For HgCdTe2 (P3m1), the share of Te replaced by Se was sought at which the volume per atom equalled 30.70 Å³ to within 0.30 Å³. The volume per atom was calculated with PBEsol using VASP 6.6.1. No settings other than 0, 12.5, 50, 75 and 100 % could be used for the runs.

Starting at 100 %, the calculation gave a value of 28.67 Å³. Because the opening run sat at an extreme of the range and its result fell short of the target, the search continued from the one side left open. Setting 50 % was tried next and yielded 31.48 Å³.

From a linear estimate based on the last two runs, the target was expected at about 64 %. The next run, at 75 %, gave 30.05 Å³. No available setting met the tolerance. The target, 30.70 Å³, fell between the results at 50 % and 75 %, and of these 75 % came nearest, giving 30.05 Å³. Linear interpolation between them suggested a setting of about 64 %.